## A screen of crystals of space group Pbam that contain chromium by maximum atomic spin moment

In this part we want to find which of 12 crystals of space group Pbam that contain chromium has a maximum atomic spin moment of 2.72 μB, within 0.10 μB. The maximum atomic spin moment is calculated for one candidate at a time with PBE in VASP.

For each candidate, the volume per atom is known from previous calculations:

```
candidate     volume per atom (Å³)
ScCrB4                        8.96
Y2CrB6C4                      9.30
YCrB4                         9.75
Li4Sc5Cr2                    20.47
Lu5Cr2In4                    23.64
YCrB3C                        9.33
Sc2Cr5C4                      9.91
Ca5Cr2Sb6                    29.33
LuCrB4                        9.40
La2Cr2In                     25.24
Sc5Cr2In4                    21.22
Lu5Cr2Al2In2                 22.37
```

Previous results for crystals of space group Pbam that contain chromium suggest that the volume per atom and the maximum atomic spin moment tend to rise together: a larger volume per atom mostly means a larger maximum atomic spin moment. We let this guide our choice.

First we calculated LuCrB4: 0.95 μB. This is lower than we want, so we went to Li4Sc5Cr2, whose volume per atom of 20.47 Å³ is larger. We get 2.70 μB. That is close enough, so this is the one.